Calculations with EAM in LAMMPS 22 Jul 2025 are used to find the biaxial strain in the (010) plane that brings the strain normal to the plane of AlNi (C2/m) to -0.90 %, within 0.20 %. Calculations can be done at -2, -1, +1 and +2 % and at no other setting.

Starting at -2 %, the result is 1.80 %. It is known that a crystal that is stretched in a plane usually gets thinner across it. With the current value too high, the search continues at -1 %, which yields 0.84 %. A straight line through the two latest results crosses the target near +0.8 %. The closest available setting is +1 %, and it yields -0.77 %. The result lies close enough to -0.90 %, so the search stops after three runs.